At which pressure does the volume per atom of CdAs2 (I4_122) come to 24.0 Å³, within 0.1 Å³? We answer this with AM05 calculations in SIESTA 5.4.2. We can only run the calculation at 0, 1.5, 3 and 4.5 GPa.

The first run, at 3 GPa, gives 23.3 Å³.

The value so far is too low. Since pressure lowers the volume per atom, the next setting to try is 0 GPa, which gave 24.8 Å³.

Following a straight line through the last two runs, the target falls at about 1.6 GPa. So the next run is at 1.5 GPa, the nearest available setting, giving 24.0 Å³.

With that, the result is within the tolerance and the search is done.